Among 14 crystals that contain selenium, which one has a formation energy of -0.58 eV/atom, within 0.03 eV/atom? Calculations with PBE in the unnamed plane-wave code check one candidate at a time. The table below gives the mean nearest-neighbour distance for each candidate. The values come from earlier calculations.

\begin{tabular}{lr}
\hline
candidate & mean nearest-neighbour distance (Å) \\
\hline
Se3S5 (I4/mmm) & 2.6753 \\
CdSn4Te4Se (I4mm) & 3.0766 \\
Mg2Pb2TeSe3 (P3m1) & 2.7629 \\
Hg2PbSe2S (P-3m1) & 2.8935 \\
Cd3Se2S (Immm) & 2.7942 \\
Al3GaSe6 (R3) & 2.5482 \\
AlGaAg2Se4 (Ama2) & 2.4567 \\
CdPbSe2 (R-3m) & 2.9599 \\
ZnCdTeSe (R3m) & 2.5810 \\
TaVSe5 (Pm) & 2.4627 \\
Na3PSe2S2 (Fmm2) & 2.4114 \\
Zn4Cd2Te2SeS3 (Cm) & 2.4776 \\
MoSeO6 (Cmmm) & 1.8179 \\
Mg5ZnSe6 (R3) & 2.5471 \\
\hline
\end{tabular}

For crystals that contain selenium, those with a larger mean nearest-neighbour distance mostly have a higher formation energy. This guides the choice.

Start with Se3S5. The result is 0.45 eV/atom. The value is too high. A smaller mean nearest-neighbour distance should help, so we try MoSeO6 (1.8179 Å). It gives -0.96 eV/atom. The value is too low. A larger mean nearest-neighbour distance should help, so we try Na3PSe2S2 (2.4114 Å). It gives -0.83 eV/atom. Below the target. The next candidate, ZnCdTeSe, has a larger mean nearest-neighbour distance of 2.5810 Å. It gives -0.56 eV/atom. This is the crystal we were looking for.